# Looking through crystals of four elements for a given transverse speed of sound

Which of these 9 crystals of four elements has a transverse speed of sound of 2.947 km/s, within 0.080 km/s? The transverse speed of sound is calculated for one candidate at a time with PET-OMat-S in UPET 0.3.1.

The mean atomic mass of every candidate is already known and listed below.

```
candidate          mean atomic mass (u)
ZnIn2Se2S2 (Cmm2)                 73.87
Li2TaSbO6 (R3)                    41.26
Zn6Te3Se2S (Pm)                   80.42
Zr2TiPdSi4 (Pm)                   56.13
LiLaPbP2 (Pmmm)                   83.00
SrLiGaP2 (I-4m2)                  45.25
Al2GaBN4 (I-4)                    23.82
HfNbW2Si4 (Pmm2)                  93.93
Zr3Hf4IrSi8 (Pm)                  87.78
```

We can use a trend seen before in crystals of four elements: a higher mean atomic mass mostly comes with a lower transverse speed of sound. It points to the next candidate.

1. The search opens with LiLaPbP2, whose transverse speed of sound is 1.715 km/s.
2. That is too low, so next is a crystal with a lower mean atomic mass. This is ZnIn2Se2S2, at 73.87 u, and it gives 2.083 km/s.
3. Drawing a straight line through the last two results, the target should lie near a mean atomic mass of 52.43 u. The closest remaining candidate is Zr2TiPdSi4 (56.13 u), which gave 2.976 km/s.

That matches 2.947 km/s within the tolerance, so this is our crystal.